**Finding the pressure that gives Re (hcp) a desired mean nearest-neighbour distance**

For Re (hcp), the pressure is sought at which its mean nearest-neighbour distance comes to 2.725 Å, within 0.001 Å, by means of PET-OMAD-S calculations performed with UPET 0.3.1. Calculations are available only at 0, 2, 4, 6 and 8 GPa, so the answer can be given only in terms of these settings.

The first run, at 0 GPa, gives 2.731 Å. The present value is too high. Given that pressure usually brings the atoms closer together, the appropriate step is towards 4 GPa, and the run at that setting returned 2.719 Å.

A straight line through the last two runs reaches the target at about 2.0 GPa. The nearest available setting is 2 GPa, which gives 2.725 Å. With this value inside the tolerance, the search is complete, having taken three runs in total.